Which biaxial strain in the (110) plane brings the mean nearest-neighbour distance of CsO2 (I4/mmm) to 1.8904 Å, within 0.0020 Å? Calculations with PBEsol, carried out in the unnamed plane-wave code, settle this. The available runs are limited to 0, +1, +2 and +3 %.

A first calculation at 0 % gives 1.8522 Å.
The current value is too low. Since stretching a crystal usually moves its atoms apart, the setting should move accordingly. The next run uses +2 %. Its value is 1.8770 Å.
By a linear estimate, the target lies at about +3.1 %. The closest setting we can use is +3 %, which gives 1.8894 Å.
With this result the target is met within the tolerance. In total the search took three runs.

All of these runs are collected in the following table. They appear in the order in which they were carried out.

| strain (%) | mean nearest-neighbour distance (Å) |
|---|---|
| 0 | 1.8522 |
| 2 | 1.8770 |
| 3 | 1.8894 |